Here the density of TiSi (Cmmm) should come out at 4.380 g/cm³, within 0.006 g/cm³. The unknown is the biaxial strain in the (100) plane. We search for it with r2SCAN runs in GPAW. We can only run the calculations at 0, +1, +2 and +3 %.

Run one, at +1 %, returns 4.333 g/cm³. So far the value is too low. Since stretching a crystal usually lowers its density, the search moves to 0 %. The result is 4.377 g/cm³. That lies within the tolerance. The search is complete after two runs.